I wanted to find the biaxial strain in its plane at which Bi2TeSe2 (single layer) has a film height of 7.34 Å, give or take 0.01 Å, and used PET-OMat-S in UPET 0.3.1 to get there. For this I'm restricted to runs at -1.5, -0.75, 0, +0.75 and +1.5 %.

I started at +0.75 % and got 7.21 Å.

That falls short of the target. With only one run the direction is unknown, so I checked −0.75 %, which gives 7.34 Å. That is within the tolerance, so I stopped there.